The question was which of 11 crystals of space group Pc had a band gap of 2.79 eV, within 0.10 eV. I calculated the band gap for one candidate at a time with HSEsol in VASP. I used structures that had been relaxed beforehand with PBEsol. The table below gives the known mean atomic mass of each candidate.

| candidate | mean atomic mass (u) |
|---|---|
| Ga2Cu2SeS3 | 55 |
| ZrVSe4 | 76 |
| HfVSe4 | 91 |
| Mg2SiSnN4 | 31 |
| Mg2GeSnN4 | 37 |
| CdPdP4 | 57 |
| ZnPdP4 | 49 |
| ZrNbO4 | 41 |
| ScGaInN3 | 45 |
| HgPdP4 | 72 |
| TaNbP2 | 84 |

Earlier results for crystals of space group Pc showed that those with a higher mean atomic mass mostly had a smaller band gap, so I used that to guide the choice.

The first candidate was ZrNbO4, and its band gap came out as 0.00 eV.

Since the value was too low, I went for Mg2SiSnN4, with a lower mean atomic mass of 31 u. It came out at 3.23 eV.

Joining the last two results with a straight line gave about 32 u for the mean atomic mass needed. I picked Mg2GeSnN4 (37 u), the nearest one left, and got 2.79 eV.

Since that was close enough to 2.79 eV, this crystal was the one sought.